The task is to find which of 9 crystals of space group P-4m2 that contain phosphorus has a band gap of 0.79 eV, within 0.04 eV. The band gap is calculated for one candidate at a time, with HSE06@PBE in GPAW 26.7.0. The crystal structures had been relaxed beforehand with a different method, PBEsol.

Each candidate's mean atomic mass is known already. These values are listed below.

```
candidate   mean atomic mass (u)
Al3GaIn2P6                  47.2
Ga3AsP2                     57.7
Al4Sb3P                     63.0
AlB3P4                      22.9
AlGa2InP4                   50.6
Al2SbP                      51.7
In2AsP                      83.9
AlIn5P6                     65.6
In6AsP5                     76.6
```

For crystals of space group P-4m2 that contain phosphorus, earlier results indicate that the mean atomic mass and the band gap mostly move in opposite directions, with a higher mean atomic mass going with a smaller band gap. We let this guide the search.

In6AsP5 is calculated first, and its band gap is 1.14 eV. The result is too high, so we pick In2AsP, which has a higher mean atomic mass of 83.9 u. Its calculation gives 0.77 eV. We have therefore found the crystal in question and can stop here.